The biaxial strain in the (010) plane is sought at which the density of Ga3InN4 (Amm2) reaches 6.38 g/cm³, within 0.01 g/cm³. This is answered by calculations with PET-OMat-S+D3(BJ) in UPET 0.3.1. Runs are possible only at -1.5, -1, -0.5 and 0 %.

First, 0 % is tried. It gives 6.29 g/cm³.

−1 % is chosen next. The reason is that the current value is too low and stretching a crystal usually lowers its density. The run at −1 % gives 6.38 g/cm³. This lies within the tolerance of the target. The search is finished after two runs.